## Searching among crystals of 5 elements for a crystal with a chosen formation energy

Target for this search: a formation energy of -2.623 eV/atom, within 0.090 eV/atom, among 13 crystals of 5 elements. Candidates are calculated in turn with PBEsol in SIESTA 5.4.2.

From earlier calculations, mean nearest-neighbour distance is already known for each candidate:

| candidate | structure | mean nearest-neighbour distance (Å) |
|---|---|---|
| MgZnCdHgTe4 | Aem2 | 2.717 |
| Mg5HgTe2Se3S | Cm | 2.599 |
| NaLi2Sc3N3Cl3 | Cm | 2.288 |
| RbSrLaWO6 | F-43m | 2.190 |
| BaSrTiSnO6 | F-43m | 2.144 |
| LaTiTaNbO8 | P2 | 1.979 |
| HfVNiPt5Si8 | Pm | 2.419 |
| BaSrScBiO6 | R3 | 2.193 |
| CsRbNaYCl6 | F-43m | 2.836 |
| SrLaZnSbO6 | F-43m | 2.156 |
| Y4Sc2GaInN8 | Cm | 2.280 |
| CaMgSnPBr3 | Pmmm | 2.834 |
| HfWSi4Sn2O16 | P-4m2 | 1.721 |

The choice of candidates draws on earlier results for crystals of 5 elements, in which those with a larger mean nearest-neighbour distance mostly show a higher formation energy.

1. For the first candidate, MgZnCdHgTe4, the formation energy comes out at -0.381 eV/atom.
2. Since the result is too high, LaTiTaNbO8 is chosen next for its smaller mean nearest-neighbour distance of 1.979 Å, and it gives -3.078 eV/atom.
3. Joining the last two results by a straight line gives a mean nearest-neighbour distance of about 2.104 Å. BaSrTiSnO6, with 2.144 Å, is nearest among those left and yields -2.943 eV/atom.
4. From the last two results, a straight line points to a mean nearest-neighbour distance of about 2.535 Å. Closest to that is Mg5HgTe2Se3S, with 2.599 Å, which gives -0.959 eV/atom.
5. Next, BaSrScBiO6 is chosen, since its mean nearest-neighbour distance of 2.193 Å lies nearest to the 2.217 Å given by a straight line through the last two results. It gives -2.579 eV/atom.

Here the result is within the tolerance around the target -2.623 eV/atom, so this is the crystal sought.